Tuning the electron affinity of MgZn2O3 (P3m1) by thickness of a film with (11-20) faces

The aim was to find the thickness of a film with (11-20) faces at which MgZn2O3 (P3m1) attained an electron affinity of 4.18 eV within 0.01 eV. Calculations were performed with LDA in Quantum ESPRESSO 7.5. Only the settings 4.8, 6.4, 8 and 9.6 Å were available for the calculations.

The starting point was 4.8 Å, with a result of 3.99 eV. An extreme setting was used first, and its result was too low. This left settings on one side only. Of these, 6.4 Å was calculated next, with a result of 4.11 eV. The last step went in the right direction but not far enough, so the next run was made further on, at 9.6 Å. It gave 4.25 eV. Since the target fell between the values obtained at 6.4 Å and 9.6 Å, an intermediate run at 8 Å followed and yielded 4.18 eV. The target of 4.18 eV was thus met within the tolerance, and no further runs were made.